The target is a mean nearest-neighbour distance of 2.23 Å, with a tolerance of 0.02 Å. There are 12 crystals that contain nitrogen to choose from. We calculate them one at a time, with BLYP in SIESTA 5.4.2.

Before starting, look at the mean atomic mass. The table gives it for all candidates.

| candidate | structure | mean atomic mass (u) |
|---|---|---|
| ZnSiN2 | Pna2_1 | 30.37 |
| Sc2AlN3 | P-3m1 | 26.49 |
| ZrMo3N4 | P2/m | 54.39 |
| YScC3N6 | Cm | 23.09 |
| AlN | zinc blende | 20.49 |
| Cu3RhN | Pm-3m | 61.51 |
| ZnCd3N | Pm-3m | 83.32 |
| YSc2N3 | P4/mmm | 36.81 |
| ZrTi2N3 | I4/mmm | 38.16 |
| GaAl3N4 | P-4m2 | 25.84 |
| TiMo3N4 | P2/m | 48.97 |
| B3PN2 | Imm2 | 15.24 |

For crystals that contain nitrogen, a higher mean atomic mass mostly goes with a larger mean nearest-neighbour distance. Earlier results show this. It helps us pick the next candidate.

The first candidate is B3PN2. Its mean nearest-neighbour distance comes out as 1.67 Å. This result is too low. So we pick a crystal with a higher mean atomic mass. We choose ZrMo3N4, whose mean atomic mass is 54.39 u. It gives 2.23 Å. So this crystal matches the target of 2.23 Å. We can stop the search now.